This memo describes a search for the biaxial strain in the (0001) plane at which WMoS4 (P-6m2) has a strain normal to the plane of 0.66 %, with a tolerance of 0.07 %. The calculations use PBE+D3(BJ) in VASP 6.6.1. Calculations are available only at the following settings: -2, -1, +1 and +2 %.

A first calculation at +1 % yields -0.32 %. The value so far is too low. Since a crystal that is stretched in a plane usually gets thinner across it, the next run uses -2 %, which gives 0.68 %. The result agrees with the target of 0.66 % within the tolerance, so no further runs are needed. By interpolation between the runs, a value of exactly 0.66 % corresponds to about -1.94 %.